The maximum zone-centre phonon frequency without LO shift of 8 crystals of four elements is to be calculated with PBEsol in VASP 6.6.1, one candidate at a time, until one meets 370.31 cm⁻¹ within 20.00 cm⁻¹.

The volume per atom of each candidate is known from earlier calculations and is listed in the following table.

<table>
<tr><th>candidate</th><th>volume per atom (Å³)</th></tr>
<tr><td>TlAgGeF6 (F-43m)</td><td>16.774</td></tr>
<tr><td>NaCuSnN2 (P-4m2)</td><td>15.463</td></tr>
<tr><td>Al4GaSb2As3 (R3m)</td><td>25.377</td></tr>
<tr><td>GaBiSO6 (P312)</td><td>11.275</td></tr>
<tr><td>HfSi2GeO8 (Cmm2)</td><td>9.349</td></tr>
<tr><td>Al4GaAsP4 (Cm)</td><td>20.865</td></tr>
<tr><td>Sc2GaInO6 (P-3m1)</td><td>12.183</td></tr>
<tr><td>NaLiTa2O6 (Pmm2)</td><td>12.352</td></tr>
</table>

Previous results for crystals of four elements suggest that their maximum zone-centre phonon frequency without LO shift mostly falls as the volume per atom rises, being lower where the volume per atom is larger. This relation guided which candidates were tried.

1. Starting with HfSi2GeO8, the calculated maximum zone-centre phonon frequency without LO shift is 886.62 cm⁻¹.
2. The value exceeds the target, so the next candidate has a larger volume per atom. This is Al4GaAsP4, with 20.865 Å³, and it gives 435.20 cm⁻¹.
3. The result is above the target, so Al4GaSb2As3, with a larger volume per atom of 25.377 Å³, is calculated next and gives 361.27 cm⁻¹.

Since this result lies within the tolerance, the crystal is the one sought, and no further candidates were needed.